### The effective hole mass of MgTiO3 (C2/m) as a function of biaxial strain in the (001) plane

The aim is to find, by calculation with PBE in CP2K 2026.2, the biaxial strain in the (001) plane for which the effective hole mass of MgTiO3 (C2/m) equals 2.43 mₑ within 0.04 mₑ. Geometries were taken from an earlier relaxation with r2SCAN. Calculations are available at 0, +1, +2 and +3 % and at no other settings.

The first run, at 0 %, gives 2.25 mₑ. Since the first run sat at a limit of the range and undershot, the remaining candidates all lie on one side. Of these, +2 % comes next, with a result of 2.67 mₑ. According to a straight line through the two most recent results, the target lies at about +0.9 %. Since the nearest setting available is +1 %, the next run is made there and gives 2.44 mₑ. Here the result agrees with the target of 2.43 mₑ to within the tolerance, and the search closes after three runs.